Suppose we need the Fermi velocity of NiO (rock salt) to be 3.072 ×10⁵ m/s, to within 0.010 ×10⁵ m/s. At which biaxial strain in the (001) plane does that happen? Calculations with PBEsol in FLEUR can tell us. Before these calculations, the crystal structures had been relaxed with r2SCAN. In this tutorial, the only settings we can run are -0.8, 0, +0.8 and +1.6 %.

Our first try is at −0.8 %, and it gives 3.282 ×10⁵ m/s.

Because we started at an extreme setting and the result was too high, there is only one direction left to go. Next comes +0.8 %, which gives 3.135 ×10⁵ m/s.

Next, we draw a straight line through the last two points. It meets the target near +1.49 %, so we run at +1.6 %, the closest setting, and get 3.070 ×10⁵ m/s.

Since this lies within the tolerance, no further runs are needed.

All of the runs discussed so far are collected in the following table, from first to last.

| strain (%) | mean Fermi velocity (×10⁵ m/s) |
|---|---|
| −0.8 | 3.282 |
| 0.8 | 3.135 |
| 1.6 | 3.070 |